Candidates: 11 crystals that contain indium. Wanted: a band gap of 1.484 eV, allowing 0.090 eV. Each is calculated in turn with optB88-vdW in VASP. These calculations use geometries relaxed earlier with r2SCAN. The table gives the mean atomic mass of every candidate, already known before the search.

\begin{tabular}{lr}
\hline
candidate & mean atomic mass (u) \\
\hline
InCu (Imma) & 89.2 \\
LuInPd (P-62m) & 132.1 \\
K2GaInS4 (I-4) & 48.9 \\
Al3In2N5 (Immm) & 38.1 \\
Rb2InAgF6 (Fm-3m) & 50.8 \\
InBO3 (R-3c) & 34.7 \\
InN (wurtzite) & 64.4 \\
GaIn2AsP2 (Cm) & 72.7 \\
InSb (Pmna) & 118.3 \\
Ga2In3As3P2 (R3m) & 77.1 \\
Ga2InP3 (P3m1) & 57.9 \\
\hline
\end{tabular}

Past results for crystals that contain indium: where the mean atomic mass is higher, the band gap is mostly smaller. Choosing candidates on that basis.

First candidate: InCu, band gap 0.000 eV. The value is too low, so the next pick has a lower mean atomic mass. K2GaInS4, with 48.9 u, gives 2.160 eV. Linear estimate from the last two results: target near a mean atomic mass of 61.5 u. Closest remaining candidate is InN (64.4 u). Result: 0.000 eV. The last two results, joined by a straight line, meet the target at a mean atomic mass of about 53.8 u. Of the remaining crystals, Rb2InAgF6 (50.8 u) is closest. It gives 1.695 eV. A straight line through the last two results puts the target at a mean atomic mass of about 52.5 u. Nearest of those left is Ga2InP3, at 57.9 u, and it gives 0.843 eV. Nothing found after five runs. The results and the guiding rule place the wanted mean atomic mass between 50.8 u and 57.9 u. No candidate left untried lies there. Nearest was Rb2InAgF6, with 1.695 eV.